Aim: among 13 crystals that contain iridium, find one with a density of states near the Fermi level of 1.049 states/eV per atom, within 0.040 states/eV per atom. Candidates are calculated one by one with PW91 in SIESTA. Relaxation of the structures was done earlier with PBEsol, not with the method used here. Below, the mean atomic mass of each candidate, known in advance.

```
candidate   structure  mean atomic mass (u)
NiPtIr2Si4         Pm                 93.82
CoIr2       CdI2 type                147.79
Ta4Fe2IrOs       R-3m                152.24
LaIrSi3          I4mm                 83.08
TiCoIr2          P4mm                122.81
ZrIrSi3          I4mm                 73.54
CuIr             R-3m                127.88
IrMo          WC type                144.09
CuIr        CsCl type                127.88
PtIrSiGe       Pmn2_1                122.00
CuIr             C2/m                127.88
CoIr2Si6       I4/mmm                 67.99
BaSrIrO4         I4mm                 68.74
```

The choice is guided by earlier results for crystals that contain iridium: a higher mean atomic mass has mostly come with a higher density of states near the Fermi level.

CuIr (C2/m) comes first. Its density of states near the Fermi level is 1.275 states/eV per atom.

This is too high. The next candidate should have a lower mean atomic mass. PtIrSiGe, at 122.00 u, gives 0.142 states/eV per atom.

To go up, the next choice is TiCoIr2, whose mean atomic mass of 122.81 u is higher. It gives 1.073 states/eV per atom.

With this result the search has found its crystal, after three runs.